The task is to find which of 13 crystals of space group P2/m has a maximum zone-centre phonon frequency without LO shift of 226.0 cm⁻¹, within 5.0 cm⁻¹. The maximum zone-centre phonon frequency without LO shift is calculated for one candidate at a time with PBE+D3(BJ) in VASP 6.6.1.

The table below lists the mean nearest-neighbour distance of the candidates, taken from previous calculations.

\begin{tabular}{lr}
\hline
candidate & mean nearest-neighbour distance (Å) \\
\hline
NbPtSe2S2 & 2.47 \\
CaCdI4 & 3.04 \\
SnPbI4 & 3.20 \\
TiPtS4 & 2.41 \\
ScAgCl4 & 2.52 \\
HfSnS4 & 2.55 \\
ZrHfTe2Se2 & 2.74 \\
SnSeS & 2.64 \\
PtSnSe2S2 & 2.48 \\
MgCdCl4 & 2.54 \\
TaBiBr8 & 2.59 \\
ZrPtSe4 & 2.58 \\
NbSbSe4 & 2.62 \\
\hline
\end{tabular}

Earlier results for crystals of space group P2/m show that those with a larger mean nearest-neighbour distance mostly have a lower maximum zone-centre phonon frequency without LO shift. This trend guides the choice of candidates here.

1. Starting with SnPbI4, the result was 129.2 cm⁻¹.
2. The result falls short of the target. The next candidate is therefore ZrHfTe2Se2, whose mean nearest-neighbour distance is smaller at 2.74 Å. Its result was 223.0 cm⁻¹.

The result matches the target of 226.0 cm⁻¹, so this is the crystal that was looked for. The search took two runs.